The task: find the biaxial strain in the (11-20) plane at which Al2AsP (P3m1) has a minimum direct gap of 2.373 eV, within 0.040 eV. We calculate with HSE06@PBE in GPAW. Before these calculations, we relax the crystal structures with PBEsol. Here the calculation accepts only a few settings, namely -4.5, -3, -1.5 and 0 %.

Our first setting is 0 %. It gives 2.632 eV. Our first choice is the setting at one end of the range, and the result is too high. Only one side is left to search. We continue with -3 %, which gives 2.303 eV. Between -3 % and 0 % the value crosses the target, so -1.5 % comes next. It yields 2.493 eV. Settings -3 % and -1.5 % are neighbours, and their results bracket 2.373 eV. Neither result is close enough. We report -3 % as the closest, at 2.303 eV, and a linear interpolation puts the target near -2.4 %.